**Selection from crystals that contain niobium by minimum direct gap**

Among 14 crystals that contain niobium, a minimum direct gap of 2.995 eV (tolerance 0.070 eV) is sought. Each candidate is calculated in turn with r2SCAN using VASP. Earlier calculations give the formation energy of each candidate:

| candidate | structure | formation energy (eV/atom) |
|---|---|---|
| Sr2NbInO6 | P4/mmm | -2.8448 |
| Lu3NbO7 | Cmmm | -3.5705 |
| CsNb2BiO7 | P4/mmm | -2.4720 |
| K6NbSbSe8 | R3 | -1.1796 |
| TaNbN2 | Pc | -1.3326 |
| Ca2NbBiO6 | I4/m | -2.6218 |
| NbBiO4 | Cmmm | -2.1753 |
| Mg2ScNbO6 | P4/mmm | -2.6696 |
| Sr4Nb2O9 | P-3m1 | -3.1710 |
| Li2NbSbO6 | P4/m | -2.2548 |
| Ca4Nb2O9 | P-3m1 | -3.1283 |
| Sc2TaNbO8 | Immm | -3.4054 |
| NbInO4 | I-4m2 | -2.4678 |
| K2NbSbO6 | Fm-3m | -2.2587 |

For crystals that contain niobium, previous results link a higher formation energy to a smaller minimum direct gap in most cases, which informs the next choice.

Run 1 is Sc2TaNbO8. Its minimum direct gap is 2.743 eV. To bring the value up, Lu3NbO7 is taken next, with a lower formation energy of -3.5705 eV/atom. It gives 3.006 eV. It matches the target of 2.995 eV. Search complete after two runs.